### Reaching a target band gap in CsPbBr3 (cubic perovskite) by adjusting the share of Br replaced by Cl

Using PBE+D3(BJ) in CP2K 2026.2, we look for the share of Br replaced by Cl that brings the band gap of CsPbBr3 (cubic perovskite) to 1.783 eV, with a tolerance of 0.002 eV. The available settings are limited to 0, 33.3, 50, 83.3 and 100 %.

At 83.3 %, the first calculation yields 1.882 eV. Since the value is too high and one run shows no direction, we add a run at 50 %. It comes out at 1.789 eV. The last step went the right way but not far enough, so we go on to 33.3 %. It gives 1.783 eV. This lies within the tolerance around the target of 1.783 eV, and the search stops after three runs.

The following table gathers every run described so far, listed in the order they were made.

```
share replaced (%)  band gap (eV)
83.3                        1.882
50                          1.789
33.3                        1.783
```